Using PBE in GPAW 26.7.0, we search for the shear strain between [110] and [001] at which SiGe (zinc blende) has a minimum direct gap of 1.57 eV, to within 0.02 eV. Structural relaxation had been carried out with r2SCAN before the present calculations. Calculations are available only at 0, +1.8, +3.6 and +5.4 %.

The first run, at 0 %, gives 1.67 eV.
At the extreme setting the first result was too high, which leaves settings on one side only. The next run, at +3.6 %, gave 1.40 eV.
A straight line through the two most recent points meets the target near +1.3 %. The run at +1.8 %, the nearest possible setting, yields 1.56 eV.
With this, the search for 1.57 eV is complete after three runs.